### The minimum optical phonon frequency of crystals that contain silver: a search for a given value

Among 9 crystals that contain silver, a crystal with a minimum optical phonon frequency of 68.06 cm⁻¹, within 2.00 cm⁻¹, was sought. Candidates were calculated one after another with PET-OMat-S in UPET.

The table below lists the bulk modulus of the candidates, as obtained in earlier calculations.

```
candidate           bulk modulus (GPa)
SrNiAgAs2 (I-4m2)                 69.2
Al3CoAgPt (P4mm)                 132.8
Co6NiAg (P-6m2)                  169.8
Al4Ni3Ag (P4/mmm)                136.1
Ni3Cu2AgSn2 (Pmm2)               125.3
HfAgGe (I4/mmm)                  114.3
InAgSn (Cm)                       46.9
Al2CuAg (P4/mmm)                  92.3
ZrAg3B2 (P6/mmm)                 139.7
```

In selecting candidates, I relied on the trend found earlier for crystals that contain silver: those with a higher bulk modulus mostly showed a higher minimum optical phonon frequency.

Starting with SrNiAgAs2, the minimum optical phonon frequency was found to be 36.59 cm⁻¹.

As the result lay below the target, Ni3Cu2AgSn2 was taken next for its higher bulk modulus of 125.3 GPa, and it gave 85.84 cm⁻¹.

From the last two results, a straight line suggested a bulk modulus of about 105.0 GPa. Among those left, HfAgGe was nearest at 114.3 GPa, and its result was 68.97 cm⁻¹.

This crystal therefore matched the target of 68.06 cm⁻¹, and the search was complete after three runs.